We search among 10 crystals that contain aluminium for one whose bulk modulus equals 238.64 GPa to within 7.00 GPa. Each candidate is calculated in turn, using PET-MAD-S 1.6+D3(BJ) in UPET.

Earlier calculations give the formation energy of each candidate, and these values are listed in the table below.

```
candidate            formation energy (eV/atom)
ScAl3B2N6 (P1)                          -1.4473
Al3InSbAsP2 (Pmm2)                      -0.4483
Al4GaP5 (Imm2)                          -0.6777
Y2AlGa2InN6 (P1)                        -1.1193
Al2CuAgSe4 (I-4)                        -0.7182
Sc4AlGa3N8 (Cm)                         -1.4248
Al4SbAs3 (Amm2)                         -0.4710
Al3GaAs3P (R3m)                         -0.5826
Al3GaIn2N6 (P31c)                       -0.9385
Al3GaIn4Sb8 (I-4m2)                     -0.1994
```

Among crystals that contain aluminium, a higher formation energy has mostly gone together with a lower bulk modulus in earlier results, and the search uses this to decide which candidate to try.

The search begins with Al4SbAs3, which yields 63.91 GPa.

Since the value lies below the target, we turn to a crystal with a lower formation energy, namely Sc4AlGa3N8 with -1.4248 eV/atom, and obtain 239.16 GPa.

This is within the tolerance around the target of 238.64 GPa, so the crystal sought has been found.